### Finding the strain along [100] under uniaxial stress that sets the band gap of CrPb2O5 (C2/m)

Here the strain along [100] under uniaxial stress is varied until the band gap of CrPb2O5 (C2/m) lies within 0.007 eV of 1.961 eV. Every run uses r2SCAN and the unnamed program. It should be borne in mind that the computations are limited to -0.8, 0, +0.8 and +1.6 %.

The opening run is made at −0.8 %, and it returns 1.873 eV.

With the first run made at a limit of the range and its value too low, settings on only one side are left for consideration. +0.8 % is selected next. The result is 1.963 eV.

That result is close enough to the target of 1.961 eV, and the search ends after two runs.

To hit 1.961 eV exactly, interpolation between the runs points to a setting of about +0.764 %.